Task: find the strain along [0001] under uniaxial stress at which the band gap of Al8Sb3As3P2 (P3m1) reaches 0.496 eV, within 0.010 eV. Calculations with r2SCAN in VASP answer this. At -2.4, -1.2, 0, +1.2 and +2.4 % a run is possible, and at no other setting.

The first run, at 0 %, gives 0.572 eV. Above target. A second run at −2.4 % is needed to see the direction, and it gives 0.470 eV. Between −2.4 % and 0 % the value crosses the target. A run at −1.2 %, which lies between, gives 0.523 eV. Between −2.4 % and −1.2 %, two neighbouring settings, the result passes 0.496 eV. Neither is close enough. −2.4 % is nearest, with 0.470 eV. By a straight line, the target would be reached at about −1.8 %.